The aim here is to find, among 13 crystals that contain chromium, one with a density of 8.645 g/cm³ to within 0.200 g/cm³. Each candidate gets its own PET-MAD-S 1.6 calculation in UPET 0.3.1, one after the other.

The table gives the known mean atomic mass of each candidate.

| candidate | structure | mean atomic mass (u) |
|---|---|---|
| HfCr2 | cubic Laves | 94 |
| CrP | NiAs type | 41 |
| TaNb4CrN6 | P3m1 | 57 |
| NbCr2Si6 | C222 | 41 |
| CrWO6 | P42_12 | 41 |
| Cr3Ru3P2 | Pm | 65 |
| CrWO6 | P4cc | 41 |
| CrTe3O12 | Pmm2 | 39 |
| CrMoN2 | P-3m1 | 44 |
| La4CrWO12 | Amm2 | 55 |
| CrMoO6 | P4mm | 30 |
| CrN | WC type | 33 |
| Nb3CrMoN5 | P3m1 | 50 |

Previous calculations on crystals that contain chromium show a pattern: where the mean atomic mass is higher, the density is mostly higher as well. This steers our choice.

The first candidate is CrMoN2, and it gives 8.081 g/cm³.

To bring the value up to the target, we chose a crystal with a higher mean atomic mass, namely Nb3CrMoN5 at 50 u. The result is 8.069 g/cm³.

For Nb3CrMoN5 the result moved away from the target, which shows that the mean atomic mass alone does not settle it. The search continues. To bring the value up to the target, we chose a crystal with a higher mean atomic mass, namely La4CrWO12 at 55 u. The result is 5.622 g/cm³.

Contrary to the rule of thumb, La4CrWO12 took us further from the target. Clearly the mean atomic mass doesn't decide everything, and the search goes on. To bring the value up to the target, we chose a crystal with a higher mean atomic mass, namely HfCr2 at 94 u. The result is 10.608 g/cm³.

The result is above the target, so the next pick has a lower mean atomic mass. That is Cr3Ru3P2, with 65 u, and it gives 8.569 g/cm³.

With that, we have found the crystal we wanted, and no further candidates need checking.